### Selecting crystals that contain tin by band gap

The search looks among 13 crystals that contain tin for one with a band gap of 3.99 eV ± 0.10 eV. Candidates are calculated one by one with PBE+D3(BJ) in CP2K. All calculations used structures relaxed beforehand with PBEsol. The mean atomic mass of each candidate is known in advance:

```
candidate   structure  mean atomic mass (u)
SiGeSnN4           Cm                 39.35
Cu2AgAuSn2       I4mm                111.56
GeSn3O8          Immm                 46.40
GaSn11             Cm                114.63
InAgAuSn         Pmm2                134.59
Sn3N4            P31c                 58.88
CuSn4As3        P-6m2                 95.39
Mg4SiSnO8         I-4                 26.57
CdSnO3            R32                 55.82
CaLiSnHO4        P2_1                 28.84
Si3GeSn2           Cm                 65.72
Si6GeSnO16         C2                 25.66
GeSn             R-3m                 95.67
```

For crystals that contain tin, earlier results indicate that the band gap is mostly smaller where the mean atomic mass is higher. The choice of candidates follows this trend. For Sn3N4, the first candidate, the band gap comes out at 0.50 eV. Too low. Next is Si6GeSnO16, whose mean atomic mass is lower at 25.66 u. Result: 4.01 eV. This crystal fits the requirement within the tolerance, which completes the search after two runs.